Goal of this workflow: a band gap of 0.37 eV (within 0.01 eV) for HfSe2 (CdI2 type), reached by adjusting the number of layers. Each run is a PBE+D3(BJ) calculation in GPAW. Only the following settings are available for runs: 1, 2, 3 and 5 layers.

Running at 5 layers first, we obtain 0.34 eV. With the first run at the end of the range already too low, every remaining candidate lies on one side. The workflow picks 3 layers and obtains 0.37 eV. Since the value is within the tolerance, the workflow stops at this point.